For MoSiGe (I4mm), we search for the thickness of a film with (110) faces at which the density of states near the Fermi level equals 0.69 states/eV per atom within 0.01 states/eV per atom. All runs use PBE in PySCF. Only 4.6, 7, 9.3 and 11.6 Å are available as settings for the runs.

The first run, at 9.3 Å, gives 0.54 states/eV per atom.

Since the value is too low and the direction unknown, we add a run at 7 Å. It returns 0.69 states/eV per atom. With this run the target 0.69 states/eV per atom is met within the tolerance. The search is complete after two runs.